# Search for the strain along [0001] under uniaxial stress that yields a specified mean nearest-neighbour distance in GaInSbP (R3m)

The aim is to identify the strain along [0001] under uniaxial stress for which the mean nearest-neighbour distance of GaInSbP (R3m) equals 2.5643 Å to within 0.0006 Å. This is addressed by calculations with VASP at the PBEsol level. The set of settings for which runs are possible is limited to 0, +0.75, +1.5 and +2.25 %.

The search is started at 0 %, which yields 2.5516 Å. Because stretching a crystal usually moves its atoms apart, and the current value is too low, the search was moved to +1.5 %. There, 2.5600 Å was obtained. A straight line through the last two results reaches the target at about +2.27 %. The nearest available setting, +2.25 %, gives 2.5644 Å. This is within the tolerance of the target, 2.5643 Å, and the search was ended after three runs.